### The biaxial strain in the (11-20) plane at which GaN (wurtzite) reaches a given minimum direct gap

This part of the data set asks at which biaxial strain in the (11-20) plane the minimum direct gap of GaN (wurtzite) reaches 1.66 eV, within 0.03 eV. The answer comes from calculations with PBEsol in SIESTA. Calculations exist at 0, +1.2, +2.4 and +3.6 %. Settings in between were not run.

At 0 %, the first calculation gives 1.87 eV. The search started at one end of the available settings. That first value is too high, so the remaining candidates all lie on one side, and +2.4 % comes next. Its result is 1.43 eV. From a straight line through the last two points, the target lies at about +1.1 %. The run at +1.2 %, which is closest to that, gives 1.65 eV. This meets the target of 1.66 eV within the tolerance. The search took three runs in total.

Below, the runs described in this section are gathered in one table, kept in the order in which they were made.

\begin{tabular}{lr}
\hline
strain (\%) & minimum direct gap (eV) \\
\hline
0 & 1.87 \\
2.4 & 1.43 \\
1.2 & 1.65 \\
\hline
\end{tabular}